For Ti2TaCu3 (P3m1), I want to know at which pressure the lattice parameter c equals 13.0609 Å to within 0.0050 Å. I run UPET with PET-MAD-S 1.6 at a series of settings to find out. For this question I am limited to the settings 0, 5, 10 and 15 GPa, and I cannot place runs between them.

At 0 GPa I get 13.0733 Å.

The value so far was too high. Since pressure usually shortens the lattice parameters, I moved to 10 GPa, on the side this points to, and obtained 13.0019 Å.

With the target bracketed by 0 GPa and 10 GPa, I chose 5 GPa between them. The result is 13.0601 Å.

With that, the target of 13.0609 Å is met within the tolerance, after three runs in total.

Interpolated between my runs, a value of exactly 13.0609 Å corresponds to roughly 4.70 GPa.